We want the mean nearest-neighbour distance of K2SnO3 (Pnma) at 2.23 Å, within 0.01 Å, and need the biaxial strain in the (100) plane that gets us there. Method: PBEsol, program: Quantum ESPRESSO. The available settings are limited to 0, +1.5, +3 and +4.5 %, and the answer must be sought among these.

We started at 0 % and got 2.21 Å. The value so far is too low. Since stretching a crystal usually moves its atoms apart, the next run uses +3 %, which gives 2.25 Å. Drawing a straight line through the last two points puts the target near +1.5 %. So next is +1.5 %: 2.23 Å. Close enough to 2.23 Å, so we're done.